Finding the biaxial strain in the (001) plane at which ZnSe (zinc blende) reaches a chosen density

Using ABINIT and PBEsol, we look for the biaxial strain in the (001) plane at which the calculated density of ZnSe (zinc blende) equals 5.439 g/cm³, allowing a deviation of 0.006 g/cm³. Keep in mind that runs are available only at -2.4, -1.6, -0.8 and 0 %, so the answer has to be one of these values.

The first calculation, at 0 %, yields 5.366 g/cm³. Since the value is too low and stretching a crystal usually lowers its density, there is no need to test settings on the other side. The next run, at -0.8 %, produces 5.402 g/cm³. A straight line through the last two runs reaches the target at about -1.62 %. The nearest available setting is -1.6 %, and it gives 5.440 g/cm³. This meets the target of 5.439 g/cm³ within the tolerance, and the search is complete.